**Setting the in-plane stress of MgZnO2 (R-3m) by biaxial strain in the (11-20) plane**

At what biaxial strain in the (11-20) plane does the in-plane stress of MgZnO2 (R-3m) reach -5.462 GPa, within 0.500 GPa? We answer this with PBEsol calculations in CP2K. We can carry out calculations at -1.5, -0.75, +0.75 and +1.5 %, and at no other settings.

We started at +0.75 %, which gives 2.425 GPa. The value so far is too high. Since more stretching needs more tensile stress, the next run uses -0.75 %, which gives -2.512 GPa. The last two points, joined by a straight line, meet the target at about -1.65 %. We used -1.5 %, the nearest setting, which gives -5.123 GPa. That is within the tolerance of the target, so the search stops here.